# GaInCu2O4 (P-3m1): adjusting share of Ga replaced by Al to obtain a required lattice parameter a

The lattice parameter a of GaInCu2O4 (P-3m1) is to be brought to 3.187 Å, within 0.004 Å, by adjusting the share of Ga replaced by Al. All runs use PBE in VASP. Calculations are available only at the following settings: 0, 33.3, 66.7 and 100 %.

The first run, at 33.3 %, gives 3.164 Å. A second run is needed to find the direction, the first value being too low. It is made at 66.7 % and gives 3.137 Å. On a linear estimate from the last two runs, about 5 % is required. The run at 0 %, closest to this, gives 3.189 Å. This lies within the tolerance, and the search ends here.